This memo reports a search for the biaxial strain in the (0001) plane at which CrFeCo4Ge2 (R-3m) has a density of 8.425 g/cm³, to within 0.020 g/cm³. All runs use PET-OMat-S in UPET 0.3.1. Only the following settings can be checked: -2, -1, 0, +1 and +2 %.

The first run, at 0 %, gives 8.553 g/cm³.

Current result: too high. It is known that stretching a crystal usually lowers its density. That points to +1 %, which gives 8.432 g/cm³. This lies within tolerance of the target of 8.425 g/cm³, and the search ends after two runs.